Calculations with EAM in LAMMPS are used to find the strain along [0001] under uniaxial stress at which the mean nearest-neighbour distance of AuPt (WC type) is 2.8215 Å, within 0.0010 Å. Within the present scheme, calculations are possible exclusively at -1, -0.5, 0, +0.5 and +1 %.

The first run, at 0 %, gives 2.8109 Å.

This is too low, and a single run does not show in which direction to move. A second run is therefore made at +1 %, giving 2.8013 Å.

A straight line through the last two runs reaches the target at about −1.10 %. The nearest available setting, −1 %, gives 2.8212 Å.

This value meets the target of 2.8215 Å within the tolerance, and no further run is needed.